# Looking through crystals of space group P6_3/mmc that contain lead for a set maximum zone-centre phonon frequency without LO shift

Among 11 crystals of space group P6_3/mmc that contain lead, we look for a maximum zone-centre phonon frequency without LO shift of 247.03 cm⁻¹, within 20.00 cm⁻¹. Calculations with MACE-MPA-0 in MACE handle one candidate at a time.

For each candidate, the volume per atom comes from earlier calculations. They are listed below.

| candidate | volume per atom (Å³) |
|---|---|
| SrSnPb | 34.57 |
| Li2SiPb | 22.91 |
| Ba3Ta2PbO9 | 17.35 |
| LaTiPb | 25.82 |
| LiGePb | 23.08 |
| InPb2N | 24.42 |
| La2MgPb | 31.75 |
| Ba3Nb2PbO9 | 17.52 |
| VPbS3 | 20.38 |
| Fe2Pb | 16.07 |
| MgAg2Pb | 23.27 |

Earlier results for crystals of space group P6_3/mmc that contain lead show a pattern. Those with a larger volume per atom mostly have a lower maximum zone-centre phonon frequency without LO shift. That helps steer the search.

We start with VPbS3. The calculation gives 344.94 cm⁻¹.

The result is too high. The next pick is Li2SiPb, with a larger volume per atom of 22.91 Å³. It returns 331.09 cm⁻¹.

That is too high, so the next candidate should have a larger volume per atom. The choice is InPb2N, whose volume per atom is 24.42 Å³. It gives 172.34 cm⁻¹.

The last two results define a straight line. It reaches the target at a volume per atom of roughly 23.71 Å³. MgAg2Pb, at 23.27 Å³, is the nearest candidate left, and it gives 201.35 cm⁻¹.

A linear estimate from the last two results points to a volume per atom near 21.46 Å³. The closest remaining candidate is LiGePb, with 23.08 Å³. Its result is 246.95 cm⁻¹.

This crystal matches 247.03 cm⁻¹ closely enough. The search is over.